**Selection of a crystal by minimum direct gap from films with (010) faces that contain arsenic**

Which of 16 films with (010) faces that contain arsenic had a minimum direct gap of 0.266 eV, to within 0.060 eV, was determined by calculating one candidate at a time with PBE in the unnamed plane-wave code. The following table gives the mean nearest-neighbour distance of the candidates, as found in earlier calculations.

```
candidate	crystal structure	film	mean nearest-neighbour distance (Å)
Ga2InAs3(010)	Imm2	12.5 Å	2.504
Al2Ga2InAs2P3(010)	Cm	6.0 Å	2.409
GaIn2Sb2As(010)	Cm	9.0 Å	2.619
Cs6InAs3(010)	P2_1/m	6.5 Å	3.140
In4As2PN(010)	Cm	4.1 Å	2.336
Al2Ga2AsP3(010)	Cm	5.9 Å	2.374
Al6As5P(010)	Cm	18.1 Å	2.433
GaIn4As5(010)	Imm2	10.8 Å	2.602
AlGa2AsP2(010)	–	12 Å, As at the surface	2.374
In3Sb2As(010)	Imm2	13.8 Å	2.743
K2NaAlAs2(010)	Ibam	15.1 Å	2.880
Sb2As2Te3S3(010)	C2/m	8.0 Å	2.478
Al6SbAs3P2(010)	Cm	18.2 Å	2.425
Al2Ga2AsN3(010)	Cm	6.8 Å	1.934
CuAsS(010)	Pnma	5.7 Å	2.214
Ga2In3As2P3(010)	Cm	6.2 Å	2.463
```

Among films with (010) faces that contain arsenic, a larger mean nearest-neighbour distance had mostly gone with a smaller minimum direct gap in earlier results, and the candidates were chosen accordingly. Calculation began with Al6SbAs3P2(010), whose minimum direct gap came out at 1.427 eV. The result exceeded the target, and K2NaAlAs2(010), whose mean nearest-neighbour distance was 2.880 Å, was chosen for its larger mean nearest-neighbour distance. It gave 0.984 eV. A result that high called for a larger mean nearest-neighbour distance. The next candidate, Cs6InAs3(010), with a mean nearest-neighbour distance of 3.140 Å, gave 0.284 eV. This crystal was the one sought, and no further candidates were examined.